The aim is to find, among 10 crystals that contain aluminium, a crystal whose volume per atom is 12.64 Å³ to within 0.20 Å³. Candidates were calculated one after another using PBEsol in the unnamed code.

The following table gives the previously known mean atomic mass for every candidate.

| candidate | structure | mean atomic mass (u) |
|---|---|---|
| Be3Al | P-6m2 | 14 |
| TaAl | CsCl type | 104 |
| InAlN2 | P-4m2 | 42 |
| Y2ScAlN4 | R3m | 38 |
| TiNbAl4 | Amm2 | 41 |
| ScAl3C3 | P-6m2 | 23 |
| AlGaCO | R3m | 31 |
| Sc3Al3Ga2In3BN12 | P3 | 37 |
| Nb6AlSiC4 | P-6m2 | 55 |
| Al2O3 | Pbcn | 20 |

Earlier results for crystals that contain aluminium show that those with a higher mean atomic mass mostly have a larger volume per atom. This tendency guides the choice of the next candidate. Starting with Y2ScAlN4, the result is 12.01 Å³. The next candidate is InAlN2, selected for its higher mean atomic mass of 42 u, since the previous value was too low. Its result is 12.76 Å³. This crystal meets the target within the tolerance and is the one sought.